r2SCAN calculations in VASP are used to find at which thickness of a film with (11-20) faces the density of states near the Fermi level of TaN (WC type) equals 0.477 states/eV per atom, within 0.004 states/eV per atom. Structures used here come from an earlier relaxation with LDA. The accessible settings are limited to 4.4, 5.8, 7.3 and 8.7 Å, and no intermediate values can be run.

Starting at 5.8 Å, the result is 0.541 states/eV per atom. Since the value is too high and a single run gives no direction, a second run follows at 4.4 Å, giving 0.945 states/eV per atom. This moved away from the target, so 7.3 Å, on the other side, is tried next and gives 0.486 states/eV per atom. The last step went the right way but not far enough, so the next run is at 8.7 Å, further on. It gives 0.477 states/eV per atom. This is within the tolerance of the target, and the search ends.